Finding the strain along [001] under uniaxial stress at which WMoAs2P2 (Cm) reaches a target density

Using UPET at the PET-MAD-S 1.6 level, I search for the strain along [001] under uniaxial stress that brings the density of WMoAs2P2 (Cm) to 8.40 g/cm³, with a tolerance of 0.01 g/cm³. For this question I was limited to -1, 0, +1 and +2 %.

I begin at 0 %, where I find 8.48 g/cm³. At this point my result was too high. It is known that stretching a crystal usually lowers its density, so the next setting I chose was +1 %, and it yielded 8.44 g/cm³. Drawing a straight line through the two most recent results, I place the target at about +2.0 %. The calculation at +2 %, the closest setting available, yields 8.40 g/cm³. The result agrees with 8.40 g/cm³ within the tolerance, which concluded the search. In total I made three runs.